Here we search 10 crystals of space group I4/mmm that contain gallium for one with a Fermi velocity of 2.52 ×10⁵ m/s, accepting a deviation of 0.30 ×10⁵ m/s. The calculations, made one candidate at a time, use PBEsol in VASP 6.6.1. For each candidate, the volume per atom is known from earlier calculations and is shown below.

| candidate | volume per atom (Å³) |
|---|---|
| GaAu2 | 16.64 |
| GaSe | 19.92 |
| Ga3W | 14.92 |
| TiGa3 | 15.20 |
| MnGaNi2 | 11.61 |
| Mn3Ga | 11.95 |
| NbGa3 | 15.43 |
| GaHg3 | 22.41 |
| GaCu2 | 12.46 |
| Cr2Ga | 12.09 |

For crystals of space group I4/mmm that contain gallium, earlier results suggest a simple rule: where the volume per atom is larger, the Fermi velocity is mostly higher as well. We let this rule guide the search.

To begin with, we calculate Ga3W and find a Fermi velocity of 3.55 ×10⁵ m/s.

The result exceeds the target. Following the rule of thumb, we move to a smaller volume per atom and calculate Cr2Ga, whose volume per atom is 12.09 Å³. The result is 2.67 ×10⁵ m/s.

With this result we have found the crystal we were looking for, and no further candidates need to be examined.